Worked exercise: finding the pressure that gives In7Au4Sb (Amm2) a chosen lattice parameter b

Problem: at which pressure does the lattice parameter b of In7Au4Sb (Amm2) reach 9.1785 Å, within 0.0080 Å? We answer this with calculations using PET-OMAD-S in UPET 0.3.1. The calculations are limited to the settings 0, 1, 2, 3 and 4 GPa.

The first run is at 1 GPa. It gives 9.2575 Å. Physics helps here: pressure usually shortens the lattice parameters. The current value is too high. So we move to 2 GPa. Its result is 9.2131 Å. A straight line through the last two runs reaches the target at about 2.8 GPa. The nearest available setting is 3 GPa. It gives 9.1732 Å. The tolerance is met. The search took three runs.

The table below lists all runs described above. They appear in the order in which they were made.

| pressure (GPa) | b (Å) |
|---|---|
| 1 | 9.2575 |
| 2 | 9.2131 |
| 3 | 9.1732 |